Which biaxial strain in the (001) plane gives Si5Sn (Imm2) the wanted volume per atom

The target is a volume per atom of 23.048 Å³ for Si5Sn (Imm2), within 0.030 Å³, and the setting to find is the biaxial strain in the (001) plane. The runs used GFN1-xTB in tblite 0.8.0. We can only run the calculations at -3, -2, -1 and 0 %.

At 0 %, the first run gives 23.263 Å³. The value so far is too high. Since stretching a crystal usually gives it more volume, the next run was -2 %, which gave 22.813 Å³. The linear estimate from the last two runs is about -1.0 %. The closest setting available is -1 %, giving 23.038 Å³. The result is within the tolerance. The search is finished after three runs.